Selection from crystals of three elements for a given minimum direct gap

Looking among 11 crystals of three elements for a minimum direct gap of 2.0 eV within 0.1 eV. Minimum direct gap is calculated for one candidate at a time, with vdW-DF-C09 in SIESTA. Before these runs, each structure was relaxed with r2SCAN+rVV10. Mean atomic mass, already known, for each candidate:

```
candidate	structure	mean atomic mass (u)
HfPtS4	P2/m	83.64
Pb3SeO6	Cmcm	79.66
AlBN2	P-6m2	16.45
AlBN2	Pmm2	16.45
InBN2	Aem2	38.41
ZrHfSe4	P2/m	97.60
GaBN2	Aem2	27.14
WMoSe4	C2/m	99.28
Pb3SO6	Cmcm	74.97
GaBN2	P-6m2	27.14
SnSb2Te4	R-3m	124.66
```

For crystals of three elements, earlier results link a higher mean atomic mass mostly to a smaller minimum direct gap, which guides the next choice.

Run 1 is AlBN2 (Pmm2), with minimum direct gap at 2.9 eV. This is too high, so a crystal with a higher mean atomic mass is taken next: InBN2, whose mean atomic mass is 38.41 u. It gives 2.0 eV. This is the crystal sought, found after two runs.